## Finding the pressure that gives Sn (I4_1/amd) a set lattice parameter a

UPET calculations with PET-MAD-S 1.6 guide the search. The target is a lattice parameter a of 5.7728 Å for Sn (I4_1/amd), within 0.0070 Å. We vary the pressure. Our data set gives results at 0, 1.5, 3 and 4.5 GPa only.

At 1.5 GPa the calculation gives 5.8240 Å. Our current result is too high. Because pressure usually shortens the lattice parameters, we choose 3 GPa next. That run gives 5.7771 Å. This lies within the tolerance of the target, so the search ends.